For PbSe (rock salt), the lattice parameter a is to reach 5.68 Å, within 0.03 Å. The share of Pb replaced by Mg needed for this is found with PET-OMAD-S calculations in UPET. The available runs are limited to 0, 25, 50, 75 and 100 %.

Starting at 0 %, the value is 6.10 Å. Too high a result at the end of the range leaves only one direction open. The first run gave such a result. The next run therefore uses 50 %. It yields 5.85 Å. A linear estimate from the last two runs puts the target near 84 %. The closest available setting is 75 %, which gives 5.67 Å. With this, the target is reached. Three runs were needed in total.